Finding the biaxial strain in the (100) plane at which WMoN2 (Pmc2_1) has a desired strain normal to the plane

Calculations with r2SCAN in VASP 6.6.1 were used to locate the biaxial strain in the (100) plane at which the strain normal to the plane of WMoN2 (Pmc2_1) came to 1.16 %, within 0.20 %. Only the settings -3, -1.5, +1.5 and +3 % were available for the calculations.

A first calculation was performed at +3 % and yielded -1.64 %. Because a crystal that is stretched in a plane usually gets thinner across it and the last result was too low, the search proceeded to -1.5 %. This run gave 1.04 %. The run at -1.5 % gave 1.04 %, which met the target of 1.16 %, after two runs in total.